# Screening crystals that contain lead for a chosen value of effective electron mass

Which of these 10 crystals that contain lead has an effective electron mass of 0.596 mₑ, within 0.030 mₑ? I answered this with PW91 calculations in VASP, one candidate after another. The crystal structures were relaxed beforehand with PBEsol, not with the method used here.

I list the band gap of each candidate here, as known from earlier calculations.

\begin{tabular}{lrr}
\hline
candidate & structure & band gap (eV) \\
\hline
Si9Ge2PbC12 & P3m1 & 1.6 \\
Pb3TeSeS & P3m1 & 0.4 \\
SiSnPb2O6 & R-3 & 1.5 \\
Cs2Pb2BrCl5 & Cmmm & 2.0 \\
Pb8Te4Se3S & R-3m & 0.4 \\
Pb8Te4SeS3 & R-3m & 0.5 \\
SrHf2PbO6 & Amm2 & 3.5 \\
SrHf2PbS6 & Amm2 & 1.0 \\
Si9GePb2C12 & P3m1 & 1.9 \\
PbSO4 & Pmn2\_1 & 4.2 \\
\hline
\end{tabular}

The choice is guided by earlier results for crystals that contain lead, where a larger band gap has mostly come with a larger effective electron mass.

1. I start with PbSO4, which gives 0.794 mₑ.
2. Too high, so I move to a smaller band gap and pick SrHf2PbO6 (3.5 eV). The result is 0.771 mₑ.
3. To bring the value down I go to a smaller band gap: Cs2Pb2BrCl5 at 2.0 eV gives 0.281 mₑ.

The search did not reach 0.596 mₑ. Based on what I have computed and on the rule behind the search, the band gap should be somewhere between 2.0 eV and 3.5 eV. None of the untested candidates lies in that range. My closest result is 0.771 mₑ, which I obtained for SrHf2PbO6.